We search for the thickness of a hydrogen-capped film with (110) faces that brings the minimum direct gap of SiC (zinc blende) to 2.177 eV. The tolerance is 0.040 eV. All runs use r2SCAN in VASP. Calculations can be done for 6.2, 9.2, 12.3 and 15.4 Å and for no other setting.

A run at 9.2 Å comes first. It gives 2.414 eV. Too high so far. To find the direction, we try 12.3 Å. The result is 2.196 eV. This is close enough to the target of 2.177 eV. The search is complete.